Screening crystals that contain aluminium for a target maximum zone-centre phonon frequency without LO shift

The target is a maximum zone-centre phonon frequency without LO shift of 307 cm⁻¹, within 10 cm⁻¹, among 12 crystals that contain aluminium. We evaluate the candidates singly with PBE in GPAW 26.7.0.

The table below lists the mean nearest-neighbour distance of every candidate from earlier calculations.

```
candidate    structure  mean nearest-neighbour distance (Å)
AlInO3             R3c                               1.9540
Al2PtRh         P4/mmm                               2.6376
Al2NiRu        Heusler                               2.5568
NaAlSi          P4/nmm                               2.7653
AlBN2             P3m1                               1.6494
HgAl2Se4        spinel                               2.6079
Al2CdPd        Heusler                               2.7934
HfAl2      cubic Laves                               2.7956
TiAl            P4/mmm                               2.8205
Al3Sb2As         I-4m2                               2.6041
VZn2Al          P4/mmm                               2.6935
AlInBAs3          P3m1                               2.3302
```

The choice follows a trend in earlier results for crystals that contain aluminium: a larger mean nearest-neighbour distance usually comes with a lower maximum zone-centre phonon frequency without LO shift. We begin with HgAl2Se4, which gives 357 cm⁻¹. Too high. The next candidate, VZn2Al, has a larger mean nearest-neighbour distance (2.6935 Å) and yields 327 cm⁻¹. A linear estimate from the last two results suggests a mean nearest-neighbour distance of about 2.7506 Å. Among those left, NaAlSi is closest with 2.7653 Å. Its result is 394 cm⁻¹. Against expectation from the mean nearest-neighbour distance, the value for NaAlSi lies further from the target. We carry on with the search. Since the value lies above the target, we choose a larger mean nearest-neighbour distance and calculate TiAl (2.8205 Å), which gives 303 cm⁻¹. It is the crystal the search is after, so no further candidate is checked.